The task is to pick out, from 10 crystals of three elements, one that has a net spin moment per atom of 0.512 μB within 0.060 μB. We calculate the net spin moment per atom for a single candidate at a time with PBE, run in Quantum ESPRESSO. Earlier calculations have already provided the mean nearest-neighbour distance for every candidate, as shown in the table below.

```
candidate  structure  mean nearest-neighbour distance (Å)
CoNi3N           R3m                                 1.74
BaCo2As2      I4/mmm                                 2.55
Co3Ni2Ru       P-3m1                                 2.50
FeCoNi2         Cmmm                                 2.48
MgCu2O3         Pmmn                                 1.94
Mn2FeIr      Heusler                                 2.54
Co2SiO4       spinel                                 1.79
TiIn3O6           R3                                 2.07
Mn2FeSi      Heusler                                 2.43
MnIrSi          Pnma                                 2.44
```

We can let earlier results guide the search. Among crystals of three elements, those with a larger mean nearest-neighbour distance have mostly also shown a larger net spin moment per atom.

For MnIrSi, the first candidate, the result is 1.178 μB. To bring the value down toward the target, we pick a crystal with a smaller mean nearest-neighbour distance, namely TiIn3O6 with 2.07 Å. It yields 0.047 μB. That falls short of the target, so we move to a larger mean nearest-neighbour distance and calculate Mn2FeSi (2.43 Å). The result is 0.538 μB. That is close enough to 0.512 μB, which makes this crystal the one we wanted. We needed three runs to find it.